Calculations with PBE in Quantum ESPRESSO, one candidate at a time, should find which of 12 oxygen vacancies has a defect formation energy of 2.614 eV within 0.100 eV. For each candidate, the maximum shift of a host atom is already known from earlier calculations:

```
candidate  crystal structure                                               defect  max. shift of a host atom (Å)
ZrO2                I4_1/amd                          O vacancy, cell of 29 atoms                          0.056
Si3GeO8                 Cmmm            O vacancy (site 2 of 3), cell of 23 atoms                          0.449
Zr3HfO8                 Pmm2            O vacancy (site 3 of 6), cell of 23 atoms                          0.108
Zr3O                    R-3c                          O vacancy, cell of 31 atoms                          0.048
WMoO6                   P4cc            O vacancy (next to 1 W), cell of 31 atoms                          0.651
NbVMo2O10               P4mm            O vacancy (next to 1 V), cell of 27 atoms                          0.816
MgSiO3                   R32  O vacancy (next to 2 Mg and 2 Si), cell of 39 atoms                          0.175
CaV2O6                  C2/m            O vacancy (site 1 of 3), cell of 26 atoms                          0.250
NbSbO5                    Cc           O vacancy (next to 2 Sb), cell of 27 atoms                          0.322
Ta3NbO10                  Pm           O vacancy (site 3 of 10), cell of 27 atoms                          0.185
KLaTi2O6                Amm2            O vacancy (site 3 of 3), cell of 29 atoms                          0.218
Ba2ScTaO6             P4/mmm           O vacancy (next to 2 Sc), cell of 29 atoms                          0.172
```

Earlier results for oxygen vacancies guide the search. In these crystals, the defect formation energy is mostly lower when the maximum shift of a host atom is larger.

Starting with the O vacancy in Ta3NbO10, we find a defect formation energy of 5.571 eV.

A larger maximum shift of a host atom should bring the value down, so we try the O vacancy in WMoO6 (0.651 Å) and find 2.559 eV.

That matches the target of 2.614 eV, and the search stops after two runs.